The question addressed was at what pressure the band gap of YOF (R-3m) would be 5.20 eV, with a tolerance of 0.01 eV. It was answered by a series of PBE calculations in the unnamed code. The calculations were restricted to 0, 0.9, 2.1, 4.5, 9, 15, 22.5 and 30 GPa, and no other settings were available.

At 0.9 GPa, the initial calculation yielded 5.00 eV. The value was below the target. To establish the direction of change, a second run was made at 9 GPa, and it gave 5.09 eV. A linear estimate from the last two runs placed the target near 18.90 GPa. The run was made at the closest available setting, 22.5 GPa, and gave 5.20 eV. The run at 22.5 GPa gave 5.20 eV, which met the target of 5.20 eV, so the search concluded after three runs.

The following table records every run in the sequence in which it was carried out.

```
pressure (GPa)	band gap (eV)
0.9	5.00
9	5.09
22.5	5.20
```